For Ga4As3P (P-43m), we searched for the share of As replaced by Sb yielding a lattice parameter a of 5.676 Å within 0.020 Å, with each run calculated at the PBE level in Quantum ESPRESSO. Runs can be carried out only at 0, 33.3, 66.7 and 100 %, with no intermediate settings.

Starting at 33.3 %, we obtain 5.800 Å. As the value exceeds the target and one run alone gives no indication of direction, we tried 0 % next and obtained 5.685 Å. This agrees with the target of 5.676 Å within the tolerance, and the search therefore ends here.